**Reaching a chosen mean nearest-neighbour distance in Pt (fcc) by adjusting pressure**

Calculations with PET-OMat-S in UPET 0.3.1 are used to determine the pressure at which the mean nearest-neighbour distance of Pt (fcc) comes to 2.7960 Å, within a tolerance of 0.0020 Å. Runs can be made at 0, 3, 6 and 12 GPa, but not at values in between or beyond these.

The search opens with a run at 0 GPa, and the result is 2.8062 Å. The result up to this point is too high. It is known that pressure usually brings the atoms closer together, so the setting has to be shifted accordingly, and with 6 GPa the calculation gives 2.7844 Å. If the last two results are joined by a straight line, the target falls at about 2.8 GPa. The closest setting on offer is 3 GPa, which gives 2.7962 Å. This meets the target of 2.7960 Å within the tolerance, and so the search is finished.